**Selection of crystals of two elements by Fermi velocity**

The search seeks, among 10 crystals of two elements, one with a Fermi velocity of 4.20 ×10⁵ m/s to within 0.10 ×10⁵ m/s, calculating each candidate in turn with PBE in GPAW. Structures had previously been relaxed with PBE+D3(BJ).

The candidates, with their known mean atomic mass:

| candidate | structure | mean atomic mass (u) |
|---|---|---|
| PtPb2 | P-3m1 | 203 |
| HgS | NiAs type | 116 |
| WS3 | ReO3 type | 70 |
| TaS2 | CdI2 type | 82 |
| TiSe2 | CdI2 type | 69 |
| CrN | I4/mmm | 33 |
| NiTe2 | CdI2 type | 105 |
| TaS2 | R3m | 82 |
| TiN | I4/mmm | 31 |
| HgS | rock salt | 116 |

The choice is guided by earlier results for crystals of two elements, in which the Fermi velocity is mostly higher where the mean atomic mass is higher.

The first calculation, of PtPb2, yields 9.69 ×10⁵ m/s. To lower the result, TiSe2, with a lower mean atomic mass of 69 u, is calculated next: 4.18 ×10⁵ m/s. This crystal is therefore the one sought, and the search ends.